Which strain along [0001] under uniaxial stress brings the density of states near the Fermi level of GaInCuO4 (R3m) to 0.36 states/eV per atom? We accept anything within 0.01 states/eV per atom. To find out, we run PBEsol in VASP. Nothing between the listed points is computed. The available settings are -2, -1, 0, +1 and +2 %.

The search begins at -2 %, which gives 0.24 states/eV per atom. At the extreme setting used first, the computed value is too low. The remaining settings lie on a single side, and -1 % is taken next. It gives 0.28 states/eV per atom.

Draw a straight line through the last two runs. It hits the target at about +1.0 %. The nearest setting we can use is +1 %, and it gives 0.35 states/eV per atom. That result falls inside the tolerance. The search ends here, with three runs in total.